## Matching a set electron affinity within a group of sheets that contain sulfur

An electron affinity of 4.46 eV, within 0.05 eV, is sought among 11 sheets that contain sulfur. Candidates are calculated one after another with PBE+rVV10L in VASP. Before the calculations, all structures were relaxed with PBE+D3(BJ). The following table shows the band gap for each candidate, taken from earlier calculations.

| candidate | form | band gap (eV) |
|---|---|---|
| ZrS2 | parallel, S over a deeper S | 0.982 |
| Sn3Se4S2 | 2 layers | 0.742 |
| WMoS4 | single layer | 1.797 |
| SnSeS | 2 layers | 0.796 |
| HfSeS | 2 layers | 0.626 |
| Hf2Se3S | 3 layers | 0.421 |
| ZrHf2S6 | 2 layers | 1.057 |
| WS3 | single layer | 1.142 |
| PtSeS | single layer | 1.468 |
| ZrHfS4 | single layer | 1.089 |
| GaS | 3 layers | 1.853 |

Earlier results for sheets that contain sulfur suggest a rule. A larger band gap mostly comes with a smaller electron affinity. Candidates were chosen with this in mind.

The search begins with SnSeS, which gives 5.27 eV.

The result is above the target. So the next candidate has a larger band gap: PtSeS, at 1.468 eV. It gives 4.44 eV.

The crystal meets the condition. The search took two runs.